Candidates: 8 crystals that contain nitrogen. Wanted: a band gap of 3.84 eV, allowing 0.08 eV. Each is calculated in turn with PBE in PySCF. The crystal structures used here come from relaxations done with LDA. Each candidate's mean atomic mass, known beforehand, is listed below.

```
candidate  structure  mean atomic mass (u)
GdN        rock salt                    86
AlB2N3        P6_3mc                    15
Sc3InN4        Pm-3m                    38
ZrN        NiAs type                    53
AlGaIn6N8       P3m1                    56
Sc2InN3         P3m1                    41
ScHfN2        P4/mmm                    63
HfN        rock salt                    96
```

Earlier results for crystals that contain nitrogen show that those with a higher mean atomic mass mostly have a smaller band gap. Used this to choose the next candidate.

1. Run 1: AlGaIn6N8, with a band gap of 0.48 eV.
2. Result below target. Next candidate AlB2N3, whose mean atomic mass of 15 u is lower. It gives 3.81 eV.

This meets the target. Crystal AlB2N3, result 3.81 eV, total two runs.